Task: among 12 crystals of three elements, locate one whose mean nearest-neighbour distance lies within 0.050 Å of 2.479 Å. Each candidate gets its own OFR2 calculation in VASP 6.6.1. The table below gives the mean atomic mass, known in advance, for each candidate.

```
candidate                  mean atomic mass (u)
In7Au4Pd (P-43m)                          141.5
Ti3NbAl12 (Im-3m)                          35.0
MgSn2Sb2 (R-3m)                           101.0
NiBiO3 (R-3c)                              63.1
SnSiO4 (F-43m)                             35.1
Zr2TiIn (P4/mmm)                           86.3
NbGaO4 (P2/c)                              37.8
NbCoGe (half-Heusler)                      74.8
BaNbO3 (cubic perovskite)                  55.6
Hf2TiN (Cmmm)                             104.7
HfSiO4 (I4_1/amd)                          45.1
In2SbAs (P4/mmm)                          106.6
```

Within crystals of three elements, earlier results show that a higher mean atomic mass mostly means a larger mean nearest-neighbour distance. The search relies on this rule for these crystals only.

Starting candidate In2SbAs. Result: 2.920 Å.

Too high. We pick NbCoGe with a lower mean atomic mass of 74.8 u and obtain 2.445 Å.

This crystal fits 2.479 Å, so the search closes after two runs.